I looked for the biaxial strain in the (001) plane that brings the in-plane stress of Ga2O3 (C2/m) to 4.032 GPa, within 0.400 GPa, using GFN1-xTB in tblite and trying one setting after another. Runs are possible only at -1.6, -0.8, +0.8 and +1.6 %, so that is the set of settings to choose from.

My starting point was −1.6 %, and the result there was −4.150 GPa. The value so far was too low, and since more stretching needs more tensile stress, the next setting had to lie on the side that corrects this. I chose +0.8 %, which gave 1.998 GPa. A straight line through the last two runs reaches the target at about +1.59 %, and the nearest setting available is +1.6 %, which gave 3.877 GPa. Since this lies within the tolerance, the search was complete after three runs.

To keep things in one place, I have collected all of those runs below, in the order they were made.

| strain (%) | in-plane stress (GPa) |
|---|---|
| −1.6 | −4.150 |
| 0.8 | 1.998 |
| 1.6 | 3.877 |